A crystal with a shear modulus of 39 GPa (tolerance 8 GPa) is sought among 11 crystals of space group Pm-3m. Each candidate is calculated in turn, using PBEsol in Quantum ESPRESSO 7.5.

Values of volume per atom for the candidates are known from earlier calculations and are given in the following table.

```
candidate  volume per atom (Å³)
Hf3NbC4                  11.888
Ti3NbC4                  10.196
KNa3Br4                  28.675
Rb4IF3                   32.512
Sr4SO3                   19.722
Rb3AgBr4                 35.305
K4HF3                    18.985
Sc4SbP3                  19.738
Zr3NbC4                  12.225
CsK3Cl4                  33.597
ScPb3S4                  23.763
```

Among crystals of space group Pm-3m, earlier results indicate that a larger volume per atom mostly goes with a lower shear modulus. The choice of candidates was guided by this.

The first candidate is CsK3Cl4. Its shear modulus comes out as 9 GPa. Since the result is too low, KNa3Br4 follows, its volume per atom being smaller at 28.675 Å³. It gives 11 GPa. To raise the value, ScPb3S4 is calculated (volume per atom 23.763 Å³, smaller): 28 GPa. A straight line through the last two results puts the target at a volume per atom of about 20.585 Å³. Of those left, Sc4SbP3 comes nearest (19.738 Å³) and gives 58 GPa. End of search, target 39 GPa. The volume per atom of the wanted crystal is placed between 19.738 Å³ and 23.763 Å³ by the results so far and by the guiding rule. None of the remaining candidates has a volume per atom in this interval. Of the crystals computed, ScPb3S4 came closest, with 28 GPa.